At what share of As replaced by P is the maximum zone-centre vibration frequency of AlGa3In2As6 (C2) equal to 396.63 cm⁻¹, within 5.00 cm⁻¹? We answer with PET-MAD-S 1.6+D3(BJ) runs in UPET. The search is restricted to 16.7, 50, 83.3 and 100 %, since no other settings can be run.

Run 1, at 83.3 %, gives 418.95 cm⁻¹. One run above the target fixes no direction, so a second is made at 16.7 %, giving 385.65 cm⁻¹. A straight line through the last two runs reaches the target at about 39 %. The nearest available setting is 50 %, which gives 410.75 cm⁻¹. The target 396.63 cm⁻¹ falls between the results for the adjacent settings 16.7 % and 50 %, and neither lies within the tolerance. The closest result is 385.65 cm⁻¹, for 16.7 %. A linear estimate gives about 31 %.